It was to be determined at which pressure the mean nearest-neighbour distance of MnPt3 (Cu3Au type) comes to 2.749 Å within 0.003 Å. Calculations were performed with UPET at the PET-OMat-S level. Calculations can be performed only at the following settings: 0, 3, 6 and 12 GPa.

The search was started at 0 GPa. The result was 2.774 Å. A value that is too high has been obtained up to this point. Since pressure usually brings the atoms closer together, the setting 3 GPa is selected next, and the result is 2.759 Å. According to a straight line through the last two runs, the target lies at about 5.0 GPa. The closest setting available, 6 GPa, gave 2.747 Å. The target of 2.749 Å is thus met within the tolerance, and the search is ended after three runs.